In this example we search for a value of the pressure. At that value, the transverse speed of sound of NbO (Pm-3m) should be 4.08 km/s, give or take 0.01 km/s. We use PET-OMAD-S in UPET 0.3.1 for every run. Keep in mind that only a few settings are available. They are 0, 1.5, 3 and 6 GPa.

At 3 GPa, the first calculation yields 4.03 km/s. The value falls short of the target. To learn which way to go, we need another point. At 1.5 GPa we obtain 4.01 km/s. A straight line through the two latest points crosses the target at roughly 6.7 GPa. So we go to 6 GPa, the nearest setting. This gives 4.08 km/s. The result is close enough to the target of 4.08 km/s. We can stop the search now.